# Finding a suitable maximum zone-centre phonon frequency without LO shift among crystals of three elements

Which of 10 crystals of three elements has a maximum zone-centre phonon frequency without LO shift of 148 cm⁻¹, within 30 cm⁻¹? To answer this, we calculate the maximum zone-centre phonon frequency without LO shift with PET-MAD-S 1.6 in UPET, one candidate at a time. The following table shows the volume per atom of the candidates, as found in earlier calculations.

```json
[
  {"candidate": "Sc3AlN4 (P4/mmm)", "volume per atom (Å³)": 10.62},
  {"candidate": "ZnGeN2 (R3m)", "volume per atom (Å³)": 11.52},
  {"candidate": "AlGaCu (Fmmm)", "volume per atom (Å³)": 14.69},
  {"candidate": "GaIn4P5 (R3m)", "volume per atom (Å³)": 24.62},
  {"candidate": "ScNbH2 (Pmmm)", "volume per atom (Å³)": 11.63},
  {"candidate": "SrZrAs2 (R-3m)", "volume per atom (Å³)": 24.99},
  {"candidate": "MoTeO6 (Cmcm)", "volume per atom (Å³)": 13.58},
  {"candidate": "HfTi3C4 (Pmmm)", "volume per atom (Å³)": 11.69},
  {"candidate": "AgBiTe2 (R3m)", "volume per atom (Å³)": 37.55},
  {"candidate": "Sc2CuAg (P4mm)", "volume per atom (Å³)": 18.95}
]
```

For crystals of three elements, a larger volume per atom has mostly gone together with a lower maximum zone-centre phonon frequency without LO shift in earlier results. We use this to decide which candidate to try.

First we calculate ScNbH2 and obtain 1485 cm⁻¹. This is above the target. A larger volume per atom should help. AgBiTe2 has a volume per atom of 37.55 Å³, and its result is 141 cm⁻¹. With this result the search ends: this crystal is the one that was looked for.